The aim is to find the share of Ge replaced by Sn at which the density of Ga2Co3Ge2 (Immm) reaches 8.48 g/cm³, within 0.02 g/cm³. Calculations with PET-OMat-S in UPET are used to answer this. Calculations are available only at 0, 25, 50, 75 and 100 %, so the question can be answered only for these settings.

At 0 %, the initial calculation yields 8.16 g/cm³. Because the opening run at the extreme end of the range already produced a value below the target, the search could move in one direction only. At 50 % the result was 8.34 g/cm³. A linear estimate based on the last two results gives about 89 %. At 100 %, the nearest available setting, the value is 8.52 g/cm³. With the target enclosed by the values at 50 % and 100 %, a run at the intermediate setting 75 % follows. The result is 8.43 g/cm³. The target 8.48 g/cm³ falls between the results for 75 % and 100 %, which are adjacent settings. Both miss the tolerance. Closest: 100 %, at 8.52 g/cm³. A straight line between the two results crosses the target near 89 %.